Which biaxial strain in the (11-20) plane gives InCuO2 (R-3m) a density of 6.47 g/cm³, within 0.01 g/cm³? We answer this with PBEsol calculations in VASP. We restrict the search to -1.6, -0.8, 0, +0.8 and +1.6 %, since these are the only settings at which a run is possible.

At 0 %, our first run yields 6.38 g/cm³. The value so far is too low. Since stretching a crystal usually lowers its density, we move to -1.6 %, which gives 6.48 g/cm³.

This is within the tolerance, so the search stops here. For exactly 6.47 g/cm³, interpolation between the runs suggests about -1.440 %.